## Which of the crystals of space group P3m1 that contain nitrogen has the wanted minimum direct gap?

This section looks for a crystal among 11 crystals of space group P3m1 that contain nitrogen whose minimum direct gap is 0.465 eV, give or take 0.100 eV. Candidates are calculated one by one with MS2 in VASP 6.6.1. The geometries were taken from an earlier relaxation carried out with PBE. Each candidate's mean atomic mass is known in advance, as the following table shows.

| candidate | mean atomic mass (u) |
|---|---|
| GaAlN2 | 31.18 |
| GaB5PN5 | 18.73 |
| Al7GaN8 | 23.17 |
| Al3Ga5N8 | 33.85 |
| Al7InN8 | 25.98 |
| Al7BN8 | 19.48 |
| ScGaInN3 | 45.25 |
| TiCdSbN | 74.01 |
| ScInN2 | 46.95 |
| AlGaIn2N4 | 47.80 |
| YAl7N8 | 24.36 |

The choice is guided by earlier results for crystals of space group P3m1 that contain nitrogen: those whose mean atomic mass is higher mostly have a minimum direct gap that is smaller. We begin with Al3Ga5N8, whose minimum direct gap comes out as 2.558 eV. The last result is too high, which points to a crystal with a higher mean atomic mass. For AlGaIn2N4, with 47.80 u, we get 0.415 eV. So this crystal is the one sought, found in two runs.